## Finding the biaxial strain in the (0001) plane at which Zn4S3O (P3m1) reaches a target in-plane stress

To locate the biaxial strain in the (0001) plane at which Zn4S3O (P3m1) attains an in-plane stress of 3.097 GPa within 0.300 GPa, we performed PBEsol calculations in Quantum ESPRESSO at several settings. Within the present set of calculations, the setting can take only the values -2, -1, +1 and +2 %, and values in between are not accessible.

The first run, at −1 %, gives −1.581 GPa. As the current result is too low and more stretching needs more tensile stress, the search continues on the side this indicates, with +2 %. That run gives 2.929 GPa. Since this falls inside the tolerance, the search ends, after two runs in total.